### Finding the strain along [001] under uniaxial stress that sets the maximum zone-centre phonon frequency without LO shift of MoSi2 (I4/mmm)

For MoSi2 (I4/mmm), the strain along [001] under uniaxial stress is varied until the maximum zone-centre phonon frequency without LO shift lies within 3.0 cm⁻¹ of 392.4 cm⁻¹. The maximum zone-centre phonon frequency without LO shift at each setting is calculated with PBE in GPAW. Runs are available only at -2.4, -1.2, 0, +1.2 and +2.4 %.

Run 1 at 0 %: 424.2 cm⁻¹. The result is above the target. To learn the direction, a run at -1.2 % follows, which gives 441.9 cm⁻¹. A linear estimate from the last two runs puts the target near +2.2 %. The closest setting available is +2.4 %, and it yields 392.1 cm⁻¹. This meets the target of 392.4 cm⁻¹ within the allowed deviation. No further runs are needed.